We want to find the strain along [001] under uniaxial stress at which the minimum optical phonon frequency of TiSi (Cmmm) comes to 151.90 cm⁻¹, to within 0.50 cm⁻¹, and use PBEsol calculations in VASP for this purpose. The calculations can only be run at the following settings: -3, -2, -1 and 0 %.

Our first run is at −3 %. It gives 162.09 cm⁻¹. Since the first run, made at the end of the range, gave a value that was too high, every setting that could lower it lies on the same side. We take −2 % next and find 159.21 cm⁻¹.

A straight line through the last two runs reaches the target at about +0.5 %. The nearest setting available is 0 %, which gives 151.86 cm⁻¹. Since this lies within the tolerance, no further runs are needed. In total the search took three runs.